We look among 10 crystals of three elements for one with a minimum direct gap of 1.686 eV, within 0.060 eV. The candidates are calculated one after the other with WC, using Quantum ESPRESSO 7.5. The calculations use structures that had previously been relaxed with PBE+D3(BJ). As a guide, the table below shows the mean atomic mass of each candidate, known beforehand.

| candidate | mean atomic mass (u) |
|---|---|
| In2SeS (P3m1) | 85 |
| ScBiO3 (Pmm2) | 60 |
| GaInSe2 (P-6m2) | 86 |
| HfSeS (P2_1/m) | 97 |
| WSeS (P3m1) | 98 |
| Ga2SeS (P3m1) | 63 |
| ZrPCl (P3m1) | 53 |
| MgCdCl4 (C2/m) | 46 |
| Hf2TiS6 (C2/m) | 66 |
| PbBi6Te10 (R-3m) | 161 |

Since earlier results for crystals of three elements show the minimum direct gap mostly to be smaller when the mean atomic mass is higher, the candidates are chosen with this in mind.

1. For the first candidate, In2SeS, the minimum direct gap comes out at 0.381 eV.
2. The result is below the target. We therefore move to a lower mean atomic mass and take MgCdCl4 (46 u), which gives 3.957 eV.
3. Assuming a straight line through the last two results gives an estimated mean atomic mass of 71 u. Of the candidates still open, Hf2TiS6, with 66 u, is closest. It gives 0.404 eV.
4. The last two results, taken on a straight line, point to a mean atomic mass of about 59 u. We therefore take ScBiO3, whose mean atomic mass of 60 u is nearest, and obtain 1.133 eV.
5. That is too low, so the next candidate is a crystal with a lower mean atomic mass: ZrPCl, whose mean atomic mass is 53 u. It gives 1.865 eV.

The search ends here without a match. Judging by the results so far and the rule that guided the search, the crystal sought should have a mean atomic mass between 53 u and 60 u, yet none of the candidates still untried falls in that range. The closest result was that of ZrPCl, at 1.865 eV.